## Band gap of Se (P3_121) as a function of share of Se replaced by S

This search uses PBE+D3(BJ) in GPAW to find out at which share of Se replaced by S the band gap of Se (P3_121) comes to 1.398 eV, within 0.060 eV. The available settings are limited to 0, 11.1, 44.4, 77.8 and 100 %.

At 0 %, the first result is 0.424 eV. Run one used an extreme setting, and its value was too low. That leaves settings on one side only, and 44.4 % comes next, giving 0.958 eV. Drawing a straight line through the last two results puts the target near 81 %. We run the nearest available setting, 77.8 %, and get 1.431 eV. This is close enough to 1.398 eV, and the search ends.